The density of CdTe (rock salt) is to be brought to 7.014 g/cm³, within 0.007 g/cm³, by choice of the biaxial strain in the (001) plane. Runs at several settings are calculated with r2SCAN in VASP. No settings other than -0.5, 0, +0.5 and +1 % are accessible for the runs.

At 0 %, a value of 7.062 g/cm³ is found in the first run. It is known that stretching a crystal usually lowers its density. With the current value too high, the search was therefore moved to +1 %, which gave 6.970 g/cm³. About +0.52 % is obtained as a linear estimate from the last two runs. +0.5 % is the nearest setting available, and 7.016 g/cm³ is found there. The target of 7.014 g/cm³ is reached within the tolerance. No further settings were tried.

The runs are summarised below in the order in which they were made.

<table>
<tr><th>strain (%)</th><th>density (g/cm³)</th></tr>
<tr><td>0</td><td>7.062</td></tr>
<tr><td>1</td><td>6.970</td></tr>
<tr><td>0.5</td><td>7.016</td></tr>
</table>